# Looking through crystals that contain aluminium for a given formation energy

The task here is to find, among 8 crystals that contain aluminium, a crystal whose formation energy is -0.607 eV/atom within 0.100 eV/atom. Each candidate is calculated in turn with rSCAN in VASP.

Before the search begins, the mean atomic mass is known for all candidates. The values are listed below.

```
candidate         structure  mean atomic mass (u)
LaAlO3     cubic perovskite                  42.8
AlPb3            Cu3Au type                 162.1
AlMoN2                 P3m1                  37.7
Al10WMo                P312                  45.8
Al5W                 P6_322                  53.1
SrAl2SnO6            P4/mmm                  35.6
ScAlIn2N4                Pm                  44.7
TaAlSn2O6            P4/mmm                  54.1
```

Earlier results for crystals that contain aluminium show that those with a higher mean atomic mass mostly have a higher formation energy. We use this to guide the choice among the candidates.

The first candidate is LaAlO3. Its formation energy is -3.700 eV/atom. This is too low, so the next candidate should have a higher mean atomic mass. We take AlPb3, with a mean atomic mass of 162.1 u, and obtain 0.203 eV/atom. Since the value is too high, we choose TaAlSn2O6, which has a lower mean atomic mass of 54.1 u. The calculation yields -2.348 eV/atom. The outcome of this search is negative. Judging from the values already obtained and from the rule that guided the choice of candidates, the crystal sought would have a mean atomic mass somewhere between 54.1 u and 162.1 u. Among the candidates not yet tried, there is none in this range. The closest value we obtained was 0.203 eV/atom, for AlPb3.